### Ni8Si7Ge (Pm): setting the mean nearest-neighbour distance by strain along [100] under uniaxial stress

We want to know at what strain along [100] under uniaxial stress the mean nearest-neighbour distance of Ni8Si7Ge (Pm) comes to 2.303 Å, give or take 0.001 Å. To find out, we run SevenNet-0 in SevenNet 0.13.0. Runs can only be done at the following settings: 0, +1.5, +3 and +4.5 %.

Our starting point is 0 %, with a result of 2.299 Å. It helps to remember that stretching a crystal usually moves its atoms apart. Our value is too low, so +3 % is the next setting on the right side, and it gives 2.308 Å.

Fitting a straight line to the last two points gives about +1.3 %. The closest setting we can use is +1.5 %, with a result of 2.303 Å. That is close enough to 2.303 Å, and the search ends after three runs.